At which pressure does the volume per atom of Zr2Ti2NbN5 (Immm) come to 10.85 Å³, within 0.03 Å³? This is answered by SevenNet-l3i5 calculations carried out in SevenNet 0.13.0. Runs are restricted to 0, 4, 8 and 16 GPa, and no other settings can be used.

The calculation at 0 GPa yields 11.01 Å³. It is known that pressure lowers the volume per atom. With the current value too high, 4 GPa was therefore chosen next, and 10.85 Å³ was obtained. The target of 10.85 Å³ is thus met within the tolerance, and the search is concluded after two runs.